The strain along [001] under uniaxial stress at which Hf2Ti2NbN5 (Cm) reaches a set volume per atom

The task is to find the strain along [001] under uniaxial stress at which the volume per atom of Hf2Ti2NbN5 (Cm) reaches 10.80 Å³, within 0.01 Å³. Calculations with MACE-MPA-0 in MACE 0.3.16 answer this. Calculations are available only at -1, 0, +1 and +2 %.

The first run is at -1 %. It gives 10.74 Å³. A result that is too low calls for a change of setting. The change is chosen because stretching a crystal usually gives it more volume. 0 % is taken next. It yields 10.79 Å³. This value is close enough to the target. The search is complete.